Our goal here: a uniaxial stress of -0.4 GPa for PbTe (NiAs type), within 0.1 GPa, by choosing the right strain along [0001] under uniaxial stress. All runs are done with PBEsol in ABINIT 10.8.3. The settings we are able to run are -2, -1, +1 and +2 %, and no others.

We start at +2 % and get 0.9 GPa. A value that is too high has to be corrected, and because more stretching needs more tensile stress, the correction means going to -1 %. That run gives -0.4 GPa. That is close enough to -0.4 GPa, and the search ends after two runs.